### Which of the films with (100) faces had the wanted ionisation energy

We looked among 10 films with (100) faces for one whose ionisation energy came to 5.754 eV, within 0.090 eV, calculating one candidate after another with HSE06@PBE in GPAW. All crystal structures had been relaxed beforehand using r2SCAN. Below are the candidates together with their band gap, as found in earlier calculations.

| candidate | crystal structure | film | band gap (eV) |
|---|---|---|---|
| ZrSeO(100) | P4/nmm | 9.1 Å | 2.0 |
| GeSnO4(100) | P-42_1m | 6.9 Å | 3.4 |
| BaTeS2(100) | P-42_1m | 7.2 Å | 2.3 |
| LiC(100) | Immm | 5.4 Å | 4.6 |
| MgHg2Te3(100) | I-4m2 | 4.6 Å | 2.2 |
| RbO(100) | Immm | 10.4 Å | 2.4 |
| BaSrF4(100) | P4/nmm | 6.3 Å | 7.1 |
| InCl(100) | Cmcm | 4.3 Å | 3.3 |
| GaAlN2(100) | Pca2_1 | 10.9 Å | 3.4 |
| AlInTl2Se4(100) | I-42m | 12.0 Å | 1.4 |

This rule held for films with (100) faces in earlier results: those with a larger band gap mostly had a higher ionisation energy. It shaped the order of the search.

1. First came BaTeS2(100), and its ionisation energy turned out to be 6.002 eV.
2. With the result too high, the next pick was ZrSeO(100), whose band gap was smaller at 2.0 eV. It gave 5.668 eV.

ZrSeO(100) gave 5.668 eV, close enough to 5.754 eV. In all, two runs were needed.